We search for the share of Pb replaced by Sn that brings the volume per atom of PbS (rock salt) to 26.0 Å³ within 0.1 Å³, using SevenNet-l3i5 in SevenNet. We can run calculations only at 0, 25, 50, 75 and 100 %.

A first calculation at 25 % returns 26.6 Å³.

That is too high, and one run does not show which way to go, so the second run uses 50 %. It gives 26.0 Å³.

This is close enough to 26.0 Å³ to meet the tolerance, so no further runs follow.